The transverse speed of sound of crystals of space group R-3: a screening

This search goes through 15 crystals of space group R-3 to find a transverse speed of sound of 3.9 km/s, within 0.1 km/s. We calculate the transverse speed of sound with SevenNet-0 in SevenNet for one crystal at a time.

The table below lists the mean nearest-neighbour distance of every candidate, taken from earlier calculations.

| candidate | mean nearest-neighbour distance (Å) |
|---|---|
| Na2NbSbO6 | 2.08 |
| Li2TaNbO6 | 2.01 |
| La3AlO6 | 2.12 |
| Ba8ZrHfO12 | 2.38 |
| ScIn3O6 | 2.13 |
| La3Au4 | 3.07 |
| Lu2YAlO6 | 2.04 |
| Sr2TaBiO6 | 2.15 |
| La2SnPbO6 | 2.21 |
| YAlO3 | 1.99 |
| SnPb6Se7 | 3.08 |
| TiMnO3 | 1.94 |
| BaSbO3 | 2.23 |
| LuGaO3 | 2.03 |
| MnSiO3 | 1.85 |

The choice follows a trend from earlier results for crystals of space group R-3: those with a larger mean nearest-neighbour distance mostly have a lower transverse speed of sound.

A first calculation for Lu2YAlO6 yields 3.1 km/s. This is too low, so the next candidate has a smaller mean nearest-neighbour distance: MnSiO3, with 1.85 Å. It gives 3.9 km/s. This value meets the target of 3.9 km/s, so the search has found its crystal.